# Finding a crystal with a wanted formation energy among crystals that contain tungsten

Which of 11 crystals that contain tungsten has a formation energy of -1.27 eV/atom, within 0.05 eV/atom? The formation energy is calculated with PBE in GPAW 26.7.0, one candidate at a time.

The table gives the mean atomic mass, already known, for every candidate.

```
candidate   structure  mean atomic mass (u)
Co2WTeO8           P2                  46.4
NbWO5            I4mm                  51.0
TaW          I4_1/amd                 182.4
PtWGe           P-62m                 150.5
NbWMo2        Heusler                 117.2
ZrWS2            Pmm2                  84.8
Ni2W           I4/mmm                 100.4
WMoN2            I4mm                  77.0
TaV2W         Heusler                 116.7
Co3W3Si2Ge      P-62m                  95.2
NbWSi4         P4/mmm                  64.8
```

For crystals that contain tungsten, earlier results show that the formation energy is mostly higher when the mean atomic mass is higher, so the next candidate is chosen with that in mind.

The first candidate is TaV2W, and its formation energy comes out as -0.01 eV/atom. That lies above the target. Choosing a lower mean atomic mass leads to Co2WTeO8, at 46.4 u, which gives -1.27 eV/atom. This crystal meets the target within the tolerance, which ends the search.